### Selection of a crystal from crystals of space group I-42m by its volume per atom

The question is which of 12 crystals of space group I-42m has a volume per atom of 13.64 Å³, within 0.80 Å³. The volume per atom is calculated with PBEsol in VASP, one candidate at a time.

The candidates and their known mean atomic masses are as follows.

```
candidate	mean atomic mass (u)
TiZnCu2Se4	69.53
ZnAl2SiAs4	55.89
K2HgSnTe4	113.49
LuY2ScO6	49.37
ZnTl2GeSe4	107.83
InCd2AuSe4	106.56
MgZn3Te4	91.36
NaAg2SbTe4	108.86
Li3VO4	16.97
BaSrTa2N2O4	67.89
Hf3SnS8	75.89
ZrHf3S8	73.60
```

Earlier results for crystals of space group I-42m show a trend. Those with a higher mean atomic mass mostly have a larger volume per atom. This guides the choice of candidates.

First, ZnAl2SiAs4 is tried. Its volume per atom is 22.16 Å³. Too high. The next pick is Li3VO4, whose mean atomic mass is lower, at 16.97 u. It gives 10.52 Å³. Since the value is too low, LuY2ScO6 follows. Its mean atomic mass of 49.37 u is higher. The calculation gives 13.79 Å³. The condition is fulfilled by this crystal. No further candidates are examined.